At which strain along [100] under uniaxial stress does the band gap of Al5In2Sb4AsP2 (Cm) reach 0.478 eV, within 0.005 eV? I ran PBEsol calculations in the unnamed plane-wave code to find out. Calculations were possible at -1, -0.5, 0, +0.5 and +1 %, and at no other settings.

At +0.5 % the result is 0.468 eV. The value is below the target, but one run says nothing about the slope. A second run at 0 % gives 0.492 eV. This search ends without a match. The target, 0.478 eV, falls between the results for the neighbouring settings 0 % and +0.5 %, and neither is close enough. +0.5 % comes nearest, with 0.468 eV. A linear estimate puts the target at roughly +0.29 %.